Here the question is at which strain along [110] under uniaxial stress the uniaxial stress of Ge (diamond) comes to 0.6 GPa (within 0.1 GPa). Calculations with PET-OMat-S in UPET 0.3.1 provide the answer. Runs are available at -1, -0.5, +0.5 and +1 % and at no other settings.

A first run at +0.5 % returns 0.4 GPa. The value so far is too low. Since more stretching needs more tensile stress, the next run moved to +1 %, which gave 0.9 GPa. The search ends without a match. Settings +0.5 % and +1 % are neighbours, and their results bracket the target of 0.6 GPa without either falling within the tolerance. The closest is +0.5 %, with 0.4 GPa. Interpolating linearly between them puts the target at roughly +0.70 %.